The aim is to find the biaxial strain in the (10-10) plane at which Ge (P6_3/mmc) has a volume per atom of 23.48 Å³, within 0.06 Å³. The runs were made with Tersoff in LAMMPS 22 Jul 2025. Only the settings 0, +1.2, +2.4 and +3.6 % are available for runs.

Starting at +1.2 %, the calculation gives 23.05 Å³. Here the value is too low, and stretching a crystal usually gives it more volume. This points to +2.4 % as the next setting, which yields 23.47 Å³. The target, 23.48 Å³, is reached within the tolerance, so the search ends.